PBEsol calculations in the unnamed plane-wave code are used to find, among 9 crystals of space group I4/mmm, one with an elastic constant C13 of 108 GPa. A result within 7 GPa counts as a match. Candidates are calculated one by one. Earlier calculations provide these values of the formation energy:

```
candidate  formation energy (eV/atom)
LiPt8                         -0.1711
ThOs2Ge2                      -0.4516
V4W3                          -0.0622
Pb4Bi2O                       -0.2319
TiIr3                         -0.5988
NbAl5Pt2                      -0.6348
Ba8Sb4H2O                     -1.2262
ZrCu2Si2                      -0.5458
ZrNb2CN2                      -1.1361
```

Among crystals of space group I4/mmm, those with a higher formation energy mostly have a higher elastic constant C13. The search uses this as a guide.

Starting with V4W3 gives 185 GPa. Above the target. The search turns to ThOs2Ge2, whose formation energy is -0.4516 eV/atom, a lower value. Its result is 141 GPa. By a straight line through the last two results, the target lies at a formation energy of about -0.7437 eV/atom. Among those not yet calculated, NbAl5Pt2 is closest, with -0.6348 eV/atom. Its result is 118 GPa. Too high. ZrNb2CN2 is chosen next for its lower formation energy of -1.1361 eV/atom. The result is 111 GPa. That is close enough to 108 GPa. This crystal is the one looked for.